Screening crystals that contain bismuth for a chosen minimum direct gap

Task: among 15 crystals that contain bismuth, find one whose minimum direct gap is 1.603 eV, within 0.100 eV. Candidates are computed one after another. We use PBE+D3(BJ) in Quantum ESPRESSO. Earlier calculations give the formation energy of each candidate. The table lists these values.

| candidate | formation energy (eV/atom) |
|---|---|
| BiBr3 (C2/m) | -0.98 |
| Bi2Te2ICl (P3m1) | -0.57 |
| Bi2Sb2TeSe3S2 (Pm) | -0.32 |
| NaBiCl4 (C2/m) | -1.38 |
| Bi3AsSe6 (Cm) | -0.31 |
| Sr3BiP (P-6m2) | -0.74 |
| PbBi6Se10 (R-3m) | -0.42 |
| Bi4S3O3 (C2) | -0.75 |
| LiBiSCl2 (Cmcm) | -1.23 |
| Bi2SeO2 (R-3m) | -0.77 |
| BiSbS3 (R3m) | -0.41 |
| AgBiSCl2 (Cmcm) | -0.73 |
| InBi3Se3S3 (R3m) | -0.46 |
| BiSbTeSe2 (R-3m) | -0.25 |
| BiSb3S6 (R3m) | -0.37 |

For crystals that contain bismuth, formation energies and minimum direct gaps mostly move in opposite directions in earlier results. So a higher formation energy points to a smaller minimum direct gap. The choice follows this rule. The first calculation is for PbBi6Se10. It yields 0.205 eV. The value is too low. We choose Bi2SeO2, whose formation energy is lower, at -0.77 eV/atom. It returns 1.547 eV. This crystal fits. The search is complete after two runs.